Using LDA in SIESTA, I searched for the thickness of a film with (010) faces at which Zn2SeS (Cm) has an ionisation energy of 6.129 eV, to within 0.010 eV. The crystal structures were relaxed beforehand with PBEsol, not with the method used here. The available runs cover 3.9, 5.8, 7.8 and 9.7 Å and nothing in between.

The first run, at 3.9 Å, gives 6.272 eV. My first run used a setting at one end of the available range, and the value came out too high. That left only the settings on one side. I ran 5.8 Å next, and it gave 6.123 eV. That is close enough, so no further runs were needed.